## Finding the strain along [100] under uniaxial stress that gives GeSnSe2 (Pmc2_1) a chosen mean nearest-neighbour distance

The mean nearest-neighbour distance of GeSnSe2 (Pmc2_1) depends on the strain along [100] under uniaxial stress. We look for the strain along [100] under uniaxial stress that gives 2.6445 Å, within 0.0007 Å. For this we run rev-vdW-DF2 calculations in VASP. The calculations can be done only at -2, -1, 0, +1 and +2 %.

We begin with 0 %. This gives 2.6369 Å. The last result was too low. The next step follows from the fact that stretching a crystal usually moves its atoms apart. We therefore try +1 %. The run gives 2.6407 Å.

By a straight line through the last two points, the target lies at about +2.0 %. We run at +2 %, the nearest setting. This gives 2.6444 Å. The result agrees with 2.6445 Å within the tolerance. The search ends after three runs.